Target effective electron mass: 0.128 mₑ, within 0.010 mₑ. Candidates: 10 single layers. Calculated one by one, WC, FLEUR MaX-R8.1. Before these runs, all structures were relaxed with PBEsol. Minimum direct gap of the candidates, from earlier calculations:

```
candidate	minimum direct gap (eV)
HfO2	5.1
HfSe2	1.4
ScSbSe3	1.4
HfS2	2.0
SrBiTe2F	0.9
GaInSe2	1.6
SrBiS2F	0.8
PbTe	1.0
ScSbS3	1.6
GaInS2	2.1
```

Earlier results on single layers: minimum direct gap and effective electron mass mostly rise together. A larger minimum direct gap usually means a larger effective electron mass. This guides which candidate to try.

GaInSe2 first. Result: 0.155 mₑ. The value is too high. With a smaller minimum direct gap of 1.4 eV, HfSe2 is next and gives 0.297 mₑ. Wrong direction with HfSe2, despite its minimum direct gap. Keep searching. Over target, so smaller minimum direct gap next. Candidate SrBiTe2F, minimum direct gap 0.9 eV. Result: 0.132 mₑ. This is the one. We stop here.